The question is which of 12 crystals of space group Pm has a longitudinal speed of sound of 3.52 km/s, within 0.10 km/s. The longitudinal speed of sound is calculated for one candidate at a time with PET-OMat-S in UPET. The following table lists the previously calculated mean nearest-neighbour distance of each candidate.

```
candidate	mean nearest-neighbour distance (Å)
V2Co3PtSi2	2.357
ScZnAlSnN4	2.001
Al3Ga2In3As6P2	2.477
Fe3NiSbAs7	2.367
CsK3Ag2Bi2	3.282
Al2Ga4Sb3P3	2.459
Cr3Ru3P2	2.350
CoPd3Pt2Si3	2.411
Nb3Ir3Si2GeSn	2.501
AlIn2AsN4	1.962
PdPt3Si4	2.434
SiGe	2.402
```

For crystals of space group Pm, earlier results show that a larger mean nearest-neighbour distance mostly goes with a lower longitudinal speed of sound. This was used to guide the choice.

The search begins with AlIn2AsN4. Its longitudinal speed of sound comes out as 5.43 km/s. The value is too high. A candidate with a larger mean nearest-neighbour distance, Al2Ga4Sb3P3 at 2.459 Å, was calculated next and yields 4.85 km/s. Too high a value is obtained, so the search moves to a larger mean nearest-neighbour distance. Nb3Ir3Si2GeSn, at 2.501 Å, gives 4.56 km/s. As the result is above the target, CsK3Ag2Bi2 was chosen next for its larger mean nearest-neighbour distance (3.282 Å). This gives 2.14 km/s. The search is concluded without a match. Based on the results so far and the selection rule used, the sought crystal should have a mean nearest-neighbour distance between 2.501 Å and 3.282 Å, but none of the untried candidates falls in that range. The closest result, 4.56 km/s, was obtained for Nb3Ir3Si2GeSn.